# In2SbAs (P-6m2): the pressure that gives a chosen mean nearest-neighbour distance

The mean nearest-neighbour distance of In2SbAs (P-6m2) should reach 2.9049 Å within 0.0020 Å. The pressure is varied to find the point. Method: r2SCAN, program: VASP. The choice is limited to 0, 1, 2, 3 and 4 GPa. Runs at other settings are not possible.

First setting 0 GPa. The value comes out as 2.9177 Å. The result is too high. From physics, pressure usually brings the atoms closer together. That points to 1 GPa as the next setting. 1 GPa gives 2.9041 Å.

The target was 2.9049 Å. This result is within the tolerance. No further runs are needed. An interpolated estimate for exactly 2.9049 Å: about 0.94 GPa.